The task in this exercise is to find the pressure that brings the lattice parameter c of Ga2S3 (Imm2) to 5.06 Å, to within 0.01 Å, using PET-OMAD-S as implemented in UPET. Calculations are available only at the following settings: 0, 2, 4 and 6 GPa.

At 0 GPa, the first result is 5.29 Å.

So far the result is too high. We know that pressure usually shortens the lattice parameters. Following that, the next run uses 4 GPa and yields 5.06 Å. This is within the tolerance, so the search ends.